The bulk modulus of crystals that contain chlorine and the search for a target value

Among 11 crystals that contain chlorine, we looked for a bulk modulus of 44.22 GPa, within 1.00 GPa. The bulk modulus was computed with PBE in SIESTA for one candidate at a time.

The candidates and their formation energy, taken from earlier calculations, are given below.

| candidate | structure | formation energy (eV/atom) |
|---|---|---|
| Cs3KCl4 | Pm-3m | -2.22 |
| ZrNbCl6 | Fm-3m | -1.54 |
| Li3Cu2Cl5 | C2/m | -1.38 |
| Cu4Br3Cl | Pm-3m | -0.21 |
| CaCdPCl | Pmm2 | -1.13 |
| K5ICl4 | P4/mmm | -1.94 |
| Li2Cu2AgCl5 | C2/m | -1.09 |
| ZrVCl6 | Fm-3m | -1.69 |
| KTlCl2 | P-3m1 | -1.72 |
| Cs4I3Cl | Im-3m | -2.01 |
| LiCl | rock salt | -1.97 |

The choice of candidates followed a trend from earlier results for crystals that contain chlorine. In these, the formation energy and the bulk modulus mostly rise together.

1. For CaCdPCl, the first candidate, the bulk modulus is 46.44 GPa.
2. The result exceeds the target. ZrNbCl6, with its lower formation energy of -1.54 eV/atom, gives 56.37 GPa.
3. The result for ZrNbCl6 runs against the expected trend. So the formation energy does not fully determine the outcome. To lower the result, we chose LiCl, whose formation energy is lower (-1.97 eV/atom). This gives 32.52 GPa.
4. A linear estimate places the target near a formation energy of -1.76 eV/atom. The closest remaining candidate is KTlCl2, with -1.72 eV/atom, which gives 21.83 GPa.
5. For KTlCl2, the value went the wrong way. The formation energy alone does not decide the result. To raise the result, we chose ZrVCl6, whose formation energy is higher (-1.69 eV/atom). This gives 44.59 GPa.

Its value matches 44.22 GPa within the tolerance, so this crystal is the one we looked for.